Search over pressure for a target change in volume per atom of Ni3Cu (Cu3Au type)

Runs with PBEsol in the unnamed code were carried out on Ni3Cu (Cu3Au type) to find the pressure that gives a change in volume per atom of -3.33 %, within 0.10 %. Only the settings 2, 4, 6 and 8 GPa are available for the runs.

A first run was made at 2 GPa, giving -0.91 %.

As the value from the first run, made at the edge of the available settings, was too high, only settings on one side are left to be considered. The run with 6 GPa gives -2.60 %.

A linear estimate from the last two runs places the target near 7.7 GPa. The closest available setting is 8 GPa, where -3.38 % was obtained.

The tolerance is met, so the search is ended here.